The band gap of crystals that contain potassium and the search for a given value

Using PBEsol+U in SIESTA 5.4.2, I calculated the band gap for one candidate at a time, to find which of 9 crystals that contain potassium reaches 2.09 eV within 0.20 eV. The structures were not relaxed in these calculations but had been relaxed with PBEsol before.

The table below lists the mean atomic mass of each candidate, which was known beforehand:

```
candidate	structure	mean atomic mass (u)
KZnF3	cubic perovskite	32.3
K2MnF4	I4/mmm	29.9
KVF3	cubic perovskite	29.4
KScTi2O6	Pmm2	27.6
KLaTi2O6	Pmm2	37.0
KMgF3	cubic perovskite	24.1
KCaF3	cubic perovskite	27.2
KTi2BiO6	Pmm2	44.0
KTi2AlO6	Pmm2	25.8
```

Among crystals that contain potassium, a higher mean atomic mass has mostly gone together with a smaller band gap in earlier results, and this guided the search.

Starting with K2MnF4, I obtained a band gap of 3.56 eV.

Since this exceeds the target, I turned to a crystal with a higher mean atomic mass, namely KLaTi2O6 (37.0 u), and obtained 2.22 eV.

The target is met by KLaTi2O6, at 2.22 eV, after two runs in all.